# Which pressure gives CaAl2 (cubic Laves) the wanted volume per atom

The question is at which pressure the volume per atom of CaAl2 (cubic Laves) reaches 20.83 Å³, within 0.03 Å³. I answered it with LAK calculations in VASP 6.6.1. We can only run the calculations at 0, 0.5, 1 and 2 GPa.

Run one, at 0 GPa: 21.11 Å³. The value so far is too high. Since pressure lowers the volume per atom, the next run was 0.5 GPa, which gave 20.97 Å³. The last two runs give a linear estimate of about 1.00 GPa. The next run is at 1 GPa, the nearest setting, and gives 20.84 Å³. This meets the target of 20.83 Å³ within the tolerance, and the search stops after three runs.